Question: which of 14 crystals of space group P3m1 that contain sulfur has a minimum direct gap of 0.306 eV, within 0.060 eV? The minimum direct gap is calculated with r2SCAN in VASP 6.6.1, one candidate at a time.

Each candidate has a known mean nearest-neighbour distance from earlier work. The values are these:

```
candidate   mean nearest-neighbour distance (Å)
MgCd2HgS4                                  2.51
MgBeCd2S4                                  2.36
Cd3Hg3SeS5                                 2.57
Zn2HgS3                                    2.38
Sn3TeSeS                                   2.91
ZnBeHgS3                                   2.24
Mg4Hg2SeS5                                 2.49
MgZnCd4S6                                  2.47
Zn5HgTe3S3                                 2.47
Cd4TeSe2S                                  2.64
Cd6SeS5                                    2.56
Cd2HgTe2S                                  2.70
Pb3TeSeS                                   3.08
Ge3TeSeS                                   2.65
```

In crystals of space group P3m1 that contain sulfur, the minimum direct gap is mostly smaller where the mean nearest-neighbour distance is larger. Earlier results show this, and we use it to choose.

MgCd2HgS4 is calculated first. It gives 1.175 eV. The result is above the target. So the next pick is Sn3TeSeS, with a larger mean nearest-neighbour distance of 2.91 Å. It gives 0.303 eV. This is the crystal that was sought.